The search covers 12 crystals that contain aluminium. Density is calculated successively with MACE-MPA-0 in MACE 0.3.16 until a value within 0.300 g/cm³ of 7.341 g/cm³ is found.

Mean atomic mass is already known for each candidate:

| candidate | structure | mean atomic mass (u) |
|---|---|---|
| AlInAg2O4 | P-31m | 52.7 |
| Al2GaAsP2 | Cm | 43.4 |
| Ta3Al5 | Pmmm | 84.7 |
| Al2CuAuSe4 | I-4 | 78.8 |
| Al7GaAg4 | R3m | 57.5 |
| Al2O3 | Pna2_1 | 20.4 |
| Al4GaAs3P2 | Imm2 | 46.4 |
| AlBSbP | I2_12_12_1 | 47.6 |
| Al5CoPd3 | Imm2 | 57.0 |
| VAlOs2 | Heusler | 114.6 |
| AlRu7 | P-6m2 | 91.8 |
| Al2Ga2CoAu | R-3m | 74.9 |

The choice of the next candidate follows a trend seen in earlier results for crystals that contain aluminium: a higher mean atomic mass mostly comes with a higher density.

Candidate 1: Al2O3, result 3.655 g/cm³.

Too low. Next candidate with a higher mean atomic mass: AlBSbP (47.6 u), result 4.069 g/cm³.

The value is too low. Al2Ga2CoAu, whose mean atomic mass is higher at 74.9 u, is calculated next and gives 7.242 g/cm³.

This crystal is the one that was looked for.